### Locating the thickness of a hydrogen-capped film with (11-20) faces at which SiGe (P-3m1) attains a prescribed ionisation energy

For SiGe (P-3m1), the aim is to find the thickness of a hydrogen-capped film with (11-20) faces at which the ionisation energy comes to 4.6 eV within 0.1 eV. Calculations with PBE, carried out in VASP, settle the matter. Only the settings 4, 5.9, 7.9 and 9.9 Å are open to calculation, which means that the value in question has to be located within this fixed set.

The first run, at 7.9 Å, gives 4.8 eV. This is too high, and since a single run does not show which way to go, a second run is made at 9.9 Å. It gives 4.6 eV. With this value inside the tolerance, the search comes to an end.